For GaAs (zinc blende), the question was which share of Ga replaced by Al would bring the band gap to 0.826 eV, within 0.070 eV. Runs with PBE in Quantum ESPRESSO 7.5 were made to settle it. Calculations were limited to the settings 0, 25, 50, 75 and 100 %.

We began at 25 % and obtained 0.530 eV.

The value was too low. Since one run could not tell us the direction, we tried 75 % next and obtained 1.028 eV.

The linear estimate from the last two runs was about 55 %. The closest setting available was 50 %, and it gave 0.854 eV.

This fell within the tolerance, so the search was complete after three runs.